Among 11 crystals of space group P-6m2 that contain carbon, we look for a volume per atom of 18.818 Å³, within 0.100 Å³. Calculations with GFN1-xTB in tblite test the candidates one after another.

Known beforehand is the mean atomic mass of each candidate:

```
candidate  mean atomic mass (u)
SiC                          20
GeC7                         20
SnC11                        21
SiC7                         14
GeC11                        17
SiC3                         16
SiC11                        13
GeC3                         27
PbC11                        28
GeC                          42
Ge3C                         57
```

Among crystals of space group P-6m2 that contain carbon, a higher mean atomic mass mostly goes with a larger volume per atom. Earlier results show this. We use it to pick the next candidate.

We start with GeC7. The result is 11.430 Å³. That is too low. So a crystal with a higher mean atomic mass comes next: Ge3C, whose mean atomic mass is 57 u. It gives 18.866 Å³. The result matches 18.818 Å³ within the tolerance. The search among the crystals stops here.